This section seeks the pressure at which SnBi2Sb2Te7 (P-3m1) attains a lattice parameter a of 4.3404 Å, to within 0.0030 Å, using PET-OMat-S+D3(BJ) as implemented in UPET. Calculations are available only at 0, 0.5, 1 and 1.5 GPa, so the answer can be given only in terms of these settings.

The first run, at 0 GPa, gives 4.3763 Å.
The value obtained so far is too high, and since pressure usually shortens the lattice parameters, the next run was placed at 1 GPa, which gave 4.3458 Å.
The change went the right way without going far enough, so a run further along, at 1.5 GPa, follows. It gives 4.3303 Å.
At this point the search stops without success. The results for 1 GPa and 1.5 GPa enclose the target of 4.3404 Å, yet these neighbouring settings both miss the tolerance. Of the two, 1 GPa comes closest with 4.3458 Å, and a linear estimate between them puts the target at approximately 1.17 GPa.